**Finding the strain along [001] under uniaxial stress at which SnPbTe2 (P4/mmm) reaches a target density**

At which strain along [001] under uniaxial stress does the density of SnPbTe2 (P4/mmm) reach 7.12 g/cm³, within 0.01 g/cm³? I answer this with r2SCAN calculations in VASP. Runs are available at 0, +0.8, +1.6 and +2.4 % and at no other settings.

My first run is at 0 %. It gives 7.16 g/cm³. My current result is too high, and stretching a crystal usually lowers its density. I therefore chose +1.6 % and obtained 7.06 g/cm³.

From a straight line through the last two points, the target lies at roughly +0.64 %. I use +0.8 % and get 7.11 g/cm³. The value is close enough to 7.12 g/cm³, so I end the search after three runs.

I summarise all of these runs in the following table, in the order made.

| strain (%) | density (g/cm³) |
|---|---|
| 0 | 7.16 |
| 1.6 | 7.06 |
| 0.8 | 7.11 |